# Worked example: the pressure at which Cu2ZnSnSe4 (I-4) reaches a given density

We wish to know the pressure at which the density of Cu2ZnSnSe4 (I-4) comes to 5.44 g/cm³, give or take 0.01 g/cm³. Calculations with PBE, carried out in CP2K, will settle the question. We are restricted to the settings 0, 0.5, 1 and 2 GPa, since runs are possible at these and at no others.

A first calculation at 2 GPa yields 5.53 g/cm³. As the current value is too high and pressure raises the density, the search moves to 0.5 GPa. This gives 5.39 g/cm³.

A linear estimate from the last two runs puts the target at roughly 1.04 GPa. The nearest setting we can use is 1 GPa, and there the result is 5.44 g/cm³. The value is now close enough to 5.44 g/cm³, and no further runs are needed.